Thickness of a film with (0001) faces required for a given quasiparticle mass enhancement of InNi3 (P6_3/mmc)

At which thickness of a film with (0001) faces does InNi3 (P6_3/mmc) attain a quasiparticle mass enhancement of 2.11, within 0.02? The question was addressed by a series of PBEsol+DMFT calculations in w2dynamics. All structures were relaxed beforehand with r2SCAN, and these geometries were kept for the present calculations. DMFT describes the paramagnet at 600 K. Runs can be carried out at 4.2, 6.2, 8.3 and 10.4 Å and at no other settings.

The first run, at 4.2 Å, gave 2.56. A value that was too high was obtained with the first run, which used an extreme setting. Settings on one side only are left to be tried. 6.2 Å was run next and yielded 2.23. The step was too small. A run further along, at 8.3 Å, resulted in 2.18. The last step went in the right direction but not far enough, so the next run was made further on, at 10.4 Å. It gave 2.11. This is within the tolerance of the target, and the search was ended after four runs.